### Finding the right biaxial strain in the (001) plane for a chosen density in LaS (rock salt)

At which biaxial strain in the (001) plane does the density of LaS (rock salt) reach 5.492 g/cm³, within 0.010 g/cm³? Calculations with PET-OMat-S in UPET can answer this. Runs were possible at a fixed set of settings only. These were -1, 0, +1 and +2 %.

The first run is at 0 %. It gives 5.590 g/cm³. The search tries +1 % next and gets 5.495 g/cm³. The reason for this choice is simple. The value was too high, and stretching a crystal usually lowers its density. The value is within the tolerance. No further runs are needed.